The task was to determine the biaxial strain in the (0001) plane that brings the band gap of InSe (P6_3/mmc) to 0.412 eV within 0.030 eV. I used rev-vdW-DF2 in VASP 6.6.1 for this. As it stands, we can compute results at -2, -1, 0 and +2 % and at no other settings.

At 0 %, the first calculation gave 0.225 eV.

The result is too low, but a single run cannot indicate the direction. A second run at -1 % gave 0.398 eV.

As this is within the tolerance, no further runs were needed. The search took two runs in total.